Among 10 crystals of three elements, we look for one with a density of states near the Fermi level of 0.41 states/eV per atom, within 0.04 states/eV per atom. The density of states near the Fermi level is calculated with PBEsol in the unnamed code for one candidate after another. Before these calculations, the structures were relaxed with a different method, PBE.

The table below lists the mean atomic mass of each candidate, which is already known.

```
candidate        mean atomic mass (u)
Cd2PdPt (C2/m)                  131.6
Mg4GaNi5 (P4/m)                  46.0
Hg2PdPt (C2/m)                  175.7
MnCo2Ni (Pmm2)                   57.9
Mg2PdPt (C2/m)                   87.5
GaNi5Hg4 (P4/m)                 116.6
FeCoNi (I4mm)                    57.8
MnFeNi (I4mm)                    56.5
GaCd4Ni5 (P4/m)                  81.3
MnCo2Pt (Pmm2)                   92.0
```

To choose the next candidate, we use a trend seen in earlier results for crystals of three elements: where the mean atomic mass is higher, the density of states near the Fermi level is mostly lower. We begin with Cd2PdPt, for which the calculation gives 0.47 states/eV per atom. This is too high, so we turn to a crystal with a higher mean atomic mass: Hg2PdPt, whose mean atomic mass is 175.7 u. It gives 0.41 states/eV per atom. The result for Hg2PdPt, 0.41 states/eV per atom, meets the target. Two runs were needed in all.